The target is a volume per atom of 15.9 Å³, within 0.7 Å³, among 9 crystals of space group P4/mmm. We evaluate the candidates singly with PBE in Quantum ESPRESSO. For every candidate, we know the mean atomic mass in advance, as the table shows.

| candidate | mean atomic mass (u) |
|---|---|
| BaSr2PbO | 107 |
| CsSrBrCl2 | 74 |
| Sr2FePtO6 | 52 |
| LaScAl2O6 | 33 |
| ScMn2CuS4 | 43 |
| BaSrF4 | 50 |
| Ba2TaAlO6 | 58 |
| NaLiSc2Te4 | 79 |
| CdPbSeS | 108 |

The choice follows a trend in earlier results for crystals of space group P4/mmm: a higher mean atomic mass usually comes with a larger volume per atom. We begin with BaSrF4, which gives 18.6 Å³. Too high. The next candidate, ScMn2CuS4, has a lower mean atomic mass (43 u) and yields 16.1 Å³. It is the crystal the search is after, so no further candidate is checked.